Using MACE-MPA-0 in MACE, I calculate the longitudinal speed of sound of one candidate at a time, looking among 10 crystals of space group R-3c for a value of 5.0 km/s within 0.2 km/s.

The table below lists the volume per atom of every candidate, taken from earlier calculations.

```
candidate  volume per atom (Å³)
Cs6I4O                     51.5
CrMo2N3                     9.4
ZnSiO3                     11.2
NbCu5                      13.3
GaBO3                       9.0
Al2O3                       8.7
LiBiO3                     12.5
In2O3                      13.2
Ga2O3                      10.0
LiAsO3                     11.7
```

Guide for the choice: in earlier results for crystals of space group R-3c, crystals with a larger volume per atom have mostly had a lower longitudinal speed of sound. My first run is for CrMo2N3. The longitudinal speed of sound is 8.3 km/s. The result is above the target. Next is NbCu5, whose volume per atom is larger at 13.3 Å³. It gives 4.9 km/s. The search ends with NbCu5, at 4.9 km/s, after two runs.